## Identifying a crystal among crystals of space group P-1 with a required band gap

The aim is to find, among 13 crystals of space group P-1, a crystal whose band gap is 4.002 eV to within 0.200 eV. Candidates are calculated one after another using PBE in GPAW 26.7.0. The structures used here are those obtained from an earlier relaxation with PBEsol. The mean atomic mass of each candidate is already known and is listed below.

| candidate | mean atomic mass (u) |
|---|---|
| KHg | 120 |
| Si4GeSn | 51 |
| MnP4 | 36 |
| Ca2MgAs2H4O10 | 22 |
| SiGeSn2O8 | 39 |
| Si4GeC | 33 |
| VW2MoSi8 | 62 |
| Fe2SbAsS2 | 62 |
| MgMoH2O5 | 22 |
| Li4SnO4 | 23 |
| MgWH2O5 | 32 |
| Ca2MgP2H4O10 | 17 |
| Li2TiZnH8 | 11 |

For crystals of space group P-1, previous results indicate that the band gap is mostly smaller where the mean atomic mass is higher. The choice of candidates is guided accordingly.

1. The search starts with Li4SnO4, and the result is 2.655 eV.
2. The last value being too low, Ca2MgP2H4O10 follows, with a lower mean atomic mass of 17 u. It returns 5.723 eV.
3. Being too high, the last result points to a higher mean atomic mass. Ca2MgAs2H4O10, with 22 u, is calculated next and gives 4.094 eV.

This candidate satisfies the target within the tolerance, which completes the search after three runs.